## Finding the pressure at which Al2Ga6Te3Se3S2 (Pm) reaches a target change in volume per atom

At which pressure the change in volume per atom of Al2Ga6Te3Se3S2 (Pm) comes to -4.51 %, within 0.40 %, is settled here by calculations with PBE+D3(BJ) in GPAW. Within this work, runs are possible at 1.5, 3, 4.5 and 6 GPa and at no other settings.

The first run, at 6 GPa, gives -12.27 %.

Because the opening run already used the outermost setting and came out too low, the search could move in one direction only. The next run used 3 GPa, with the result -7.58 %.

A straight line through the last two runs reaches the target at about 1.0 GPa. The nearest available setting is 1.5 GPa, and it gives -4.41 %.

The tolerance is satisfied at this point, which concludes the search.